The task is to pick out, from 9 crystals of space group C2/m, a crystal whose minimum direct gap is 3.79 eV within 0.10 eV. Candidates are run one after another with vdW-DF-cx in SIESTA.

Earlier calculations already give the volume per atom of every candidate. Listed below.

| candidate | volume per atom (Å³) |
|---|---|
| Li5SbO5 | 10.286 |
| InS | 22.685 |
| GeSnO3 | 13.473 |
| As2Se3 | 23.473 |
| WMoS4 | 17.647 |
| Sr2HfSnO6 | 13.629 |
| Li5TaO5 | 9.951 |
| LiAsBr4 | 26.723 |
| ScInO3 | 12.800 |

Earlier results for crystals of space group C2/m show that those with a larger volume per atom mostly have a smaller minimum direct gap. Used this to choose the next candidate. The first crystal calculated is LiAsBr4, giving 2.04 eV. Too low, so next a crystal with a smaller volume per atom: WMoS4 (volume per atom 17.647 Å³), which gives 1.56 eV. Against the rule of thumb, WMoS4 ends up further from the target. Evidently the volume per atom alone does not decide it. Continuing the search. Since the last result is too low, tried Li5TaO5 (a smaller volume per atom, 9.951 Å³) and got 3.83 eV. This crystal meets the target of 3.79 eV. Search ended after three runs.